For HfO2 (P4_2/nmc), the aim is a lattice parameter a of 3.5304 Å, within 0.0008 Å. The question is what share of Hf replaced by W gets there, and SOGGA calculations in VASP 6.6.1 answer it. The calculations can only be run at a fixed set of settings: 0, 6.25, 12.5 and 25 %.

A first calculation is made at 12.5 %. It returns 3.5426 Å.

With the value too high and no direction yet known, the next calculation goes to 0 %. It returns 3.5461 Å.

The last step went the wrong way, so the next run is on the other side, at 25 %. It gives 3.5303 Å.

This lands close enough to the target of 3.5304 Å, and the search stops there.